This search uses PBEsol in VASP 6.6.1 to find out at which shear strain between [110] and [001] the minimum direct gap of AlP (zinc blende) comes to 2.921 eV, within 0.010 eV. The available settings are limited to 0, +1.2, +2.4 and +3.6 %.

We start at +2.4 %, which gives 3.017 eV.

This is too high, and the right direction is not yet known. At +3.6 %, the second run gives 2.925 eV.

This result is within tolerance, and the search is done.